**Finding the pressure that gives HgPSe2 (R-3m) a chosen lattice parameter c**

Let me now determine at which pressure the lattice parameter c of HgPSe2 (R-3m) equals 20.3139 Å to within 0.0100 Å. I calculate it with PBE, running GPAW. For this question I work with the settings 0, 0.5, 1 and 1.5 GPa only, because those are the ones at which a run can be done.

I begin at 0 GPa, which gives 20.5554 Å. The current result is too high. I use the fact that pressure usually shortens the lattice parameters, so 1 GPa is the natural next step. It gives 20.3887 Å. A linear estimate based on the last two runs points to about 1.45 GPa. At 1.5 GPa, the nearest available setting, the result is 20.3136 Å. That meets the target: at 1.5 GPa the value is 20.3136 Å, and it took three runs.